We look for a band gap of 0.9 eV, within 0.1 eV, among 10 crystals of space group R-3m. The candidates are calculated one after the other with PBEsol, run in GPAW. Earlier calculations provide a useful starting point. The table lists the formation energy of every candidate.

```
candidate,formation energy (eV/atom)
B6As,-0.167
InCuBr4,-0.529
AlCuS2,-0.731
Al2Cu5Rh,-0.236
Zr2V3Ni,-0.149
Hf5SiN8,-1.434
Cd6AsP3,0.141
LiInSe2,-0.813
TiB12C2,-0.056
NiPt,-0.038
```

Earlier results for crystals of space group R-3m show that those with a higher formation energy mostly have a smaller band gap. We use this to guide the choice.

The search opens with TiB12C2, whose band gap turns out to be 0.0 eV.

Too low. To bring the value up, we move to a lower formation energy. The next candidate is InCuBr4 with -0.529 eV/atom, and it gives 0.5 eV.

Following the straight line through the last two results leads to a formation energy near -0.907 eV/atom. The best match left is LiInSe2, at -0.813 eV/atom. Its value is 0.8 eV.

This crystal meets the target of 0.9 eV. The search took three runs.